Which of the 16 crystals that contain sulfur has a volume per atom of 22.9 Å³? A result within 0.4 Å³ is accepted, and the volume per atom is obtained for each candidate separately from PBE calculations in VASP. For all candidates, the mean atomic mass is known in advance. The values are as follows.

```
candidate            mean atomic mass (u)
Zn2BeTeS2 (P4/mmm)                     55
Zn3SeS2 (P3m1)                         57
VS3 (Pm-3n)                            37
MgCd3S4 (P-43m)                        61
GaS2 (CdI2 type)                       45
SiS3 (I4/mmm)                          31
ZnCd3Se2S2 (P6/mmm)                    78
BaSr2S3 (P6/mmm)                       68
Hf2MnS3 (P6/mmm)                       85
MgS (rock salt)                        28
LiPS3 (P6_3/mmc)                       27
BeCd2S3 (P6/mmm)                       55
BeAlS3 (P6/mmm)                        26
PbS (rock salt)                       120
Tb4S (Im-3m)                          134
Li3S2 (Pmna)                           17
```

Among crystals that contain sulfur, a higher mean atomic mass has mostly been found to go with a larger volume per atom. The choice of candidates is guided accordingly. The search is begun with BeAlS3, for which 20.8 Å³ is obtained. This is too low, so a crystal with a higher mean atomic mass is taken next: VS3, whose mean atomic mass is 37 u. It gives 14.4 Å³. The outcome for VS3 moves away from the target, so the mean atomic mass is seen to be an imperfect guide. The search is continued with the remaining candidates. As the result is too low, BaSr2S3 is taken next, its mean atomic mass of 68 u being higher. The calculation gives 52.8 Å³. The linear estimate from the last two results is a mean atomic mass of about 44 u. Since GaS2, at 45 u, is the closest candidate remaining, it is calculated next, giving 22.7 Å³. This crystal meets the target within the tolerance, and no further candidates are examined after four runs.